The question is which of 15 crystals that contain platinum has an elastic constant C11 of 162.87 GPa, within 10.00 GPa. The elastic constant C11 is calculated with PET-MAD-S 1.6 in UPET, one candidate at a time.

Previous calculations have already provided the volume per atom of all candidates, as shown here:

\begin{tabular}{lrr}
\hline
candidate & structure & volume per atom (Å³) \\
\hline
Sr2HgPt & R3m & 36.4 \\
AgPt & P4/mmm & 16.2 \\
AlPt7 & Fm-3m & 15.1 \\
Ga2Pt & antifluorite & 17.5 \\
LiIn2Pt & Heusler & 17.5 \\
La2Al3Ga3Pt4 & P6/mmm & 18.5 \\
NbPtMo2 & P4\_2/mmc & 16.1 \\
InPtSn & half-Heusler & 22.1 \\
NbPtRh2 & P4/mmm & 14.8 \\
Cd3PtTeSe3 & P4/mmm & 22.8 \\
ZnPt & P4/mmm & 14.2 \\
InPt3 & Cu3Au type & 16.2 \\
PdPtSbAs & P3m1 & 19.3 \\
Cu3Pt & Cu3Au type & 12.5 \\
LiInPtSn & F-43m & 18.0 \\
\hline
\end{tabular}

Earlier results for crystals that contain platinum show that those with a larger volume per atom mostly have a lower elastic constant C11. That is a useful guide when choosing the next candidate.

For NbPtMo2, the first one tried, the elastic constant C11 is 367.75 GPa. We are above the target, so I chose Cd3PtTeSe3, which has a larger volume per atom (22.8 Å³). The calculation gives 136.37 GPa. A straight line through the last two results puts the target at a volume per atom of about 22.0 Å³. Of the remaining candidates, InPtSn comes nearest (22.1 Å³), and it gives 121.06 GPa. Contrary to the rule of thumb, InPtSn ends up further from the target, so other things besides the volume per atom matter. To bring the value up, the next candidate needs a smaller volume per atom. That is La2Al3Ga3Pt4, with 18.5 Å³, which gives 165.78 GPa. So this crystal is the one, found after four runs.